The question here is which strain along [11-20] under uniaxial stress gives LaAlO3 (R-3c) a volume per atom of 11.188 Å³, within 0.007 Å³. We calculate the volume per atom with MACE-MPA-0, using MACE 0.3.16. Our runs are limited to the settings 0, +0.75, +1.5 and +2.25 %.

The search starts at +1.5 %, where the result is 11.255 Å³.

The current value is too high, and stretching a crystal usually gives it more volume. The next setting is therefore 0 %. It returns 11.175 Å³.

The target lies between the results at 0 % and +1.5 %, so we run next at +0.75 %, between the two. This gives 11.209 Å³.

Settings 0 % and +0.75 % sit next to each other, and their results enclose 11.188 Å³. Neither one is close enough, so the search ends without a match. The nearest result comes from 0 % (11.175 Å³). Interpolating linearly between them gives about +0.29 %.

Here are all the runs described above, listed from first to last:

```
strain (%)	volume per atom (Å³)
1.5	11.255
0	11.175
0.75	11.209
```